Using r2SCAN in the unnamed plane-wave code, I looked for the biaxial strain in the (001) plane that brings the volume per atom of Cu2B2SeS3 (C2) to 14.88 Å³, to within 0.04 Å³. I should say that runs are possible at -2, -1, 0, +1 and +2 % and at nothing in between.

The first setting tried was 0 %, and it gave 14.72 Å³. Up to now the value is too low. It is known that stretching a crystal usually gives it more volume. Following that, the search moves on to +2 %, where the result is 15.09 Å³. Going by a straight line through the last two points, the target should be reached near +0.9 %. The nearest available setting, +1 %, gave 14.90 Å³. This result is close enough to 14.88 Å³, so no further runs are needed. The search took three runs in total.

For reference, this is the full list of runs, in the same order as they were carried out.

| strain (%) | volume per atom (Å³) |
|---|---|
| 0 | 14.72 |
| 2 | 15.09 |
| 1 | 14.90 |